Selecting from crystals of space group R32 that contain sulfur by mean nearest-neighbour distance

The aim was to find, among 14 crystals of space group R32 that contain sulfur, a crystal with a mean nearest-neighbour distance of 2.47 Å within 0.02 Å. Calculations used MACE-MPA-0 in MACE, one candidate after another.

The table gives the mean atomic mass, known beforehand for all candidates.

```
candidate,mean atomic mass (u)
NaLiNb2S6,41
AlGaS3,39
LuYS3,72
SrAl2B2S7,32
GaInS3,56
RbLiNb2S6,47
Ni3S2,48
KLiNb2S6,42
ZrHf2S3,91
Sc2PbB2S7,45
SrGeS3,51
AlInS3,48
CsLiNb2S6,52
Zr2HfS3,76
```

Earlier results for crystals of space group R32 that contain sulfur show that those with a higher mean atomic mass mostly have a larger mean nearest-neighbour distance. We used this to guide the choice.

We began with KLiNb2S6, which gives 2.51 Å. The result exceeds the target. AlGaS3, with its lower mean atomic mass of 39 u, gives 2.41 Å. To raise the result, we chose NaLiNb2S6, whose mean atomic mass is higher (41 u). This gives 2.48 Å. Its value matches 2.47 Å within the tolerance, so this crystal is the one we looked for.